The aim was to find, among 11 crystals of space group Imm2, one whose shear modulus is 23.12 GPa to within 3.00 GPa. I used SevenNet-0+D3(BJ) in SevenNet and calculated one candidate at a time. Earlier calculations give the mean nearest-neighbour distance of all candidates, as listed below.

| candidate | mean nearest-neighbour distance (Å) |
|---|---|
| AlGa2As3 | 2.4513 |
| Mg2HgSeS2 | 2.4851 |
| TaNbN2 | 2.2155 |
| Al2InP3 | 2.3854 |
| ZnCd2O3 | 2.0652 |
| Al2Ga2InP5 | 2.3787 |
| SrHf2PbO6 | 2.1737 |
| Ga2InAs3 | 2.4889 |
| Mo2TeS3 | 2.4509 |
| Zn5SeS4 | 2.3417 |
| Cd2HgSeS2 | 2.5693 |

I relied on a trend seen in earlier results for crystals of space group Imm2: where the mean nearest-neighbour distance is larger, the shear modulus mostly falls.

A first run for TaNbN2 gives 155.91 GPa. Too high, so I looked for a larger mean nearest-neighbour distance and took Cd2HgSeS2 (2.5693 Å). The result is 9.89 GPa. A straight line through the last two results puts the target at a mean nearest-neighbour distance of about 2.5372 Å. Of the remaining candidates, Ga2InAs3 comes nearest, at 2.4889 Å. It gives 21.79 GPa. So this is the crystal that the search was meant to find, reached after three runs.